Here we want to know what share of Ta replaced by V brings the volume per atom of TaC (rock salt) to 10.694 Å³, within a tolerance of 0.100 Å³. Each step is a calculation with r2SCAN using the unnamed code. Keep in mind that runs can only be done at the following settings: 0, 25, 50, 75 and 100 %.

Starting at 50 %, the result is 10.175 Å³. Since the result is too low and a single run cannot show the direction, we try 75 % next, which gives 9.583 Å³.

A straight line through the last two runs reaches the target at about 28 %. The nearest available setting is 25 %, which gives 10.681 Å³. That is within the tolerance of the target, so the search is finished.

Below, each run from the steps above appears once, in the same order as in the text.

```
share replaced (%)  volume per atom (Å³)
50                                10.175
75                                 9.583
25                                10.681
```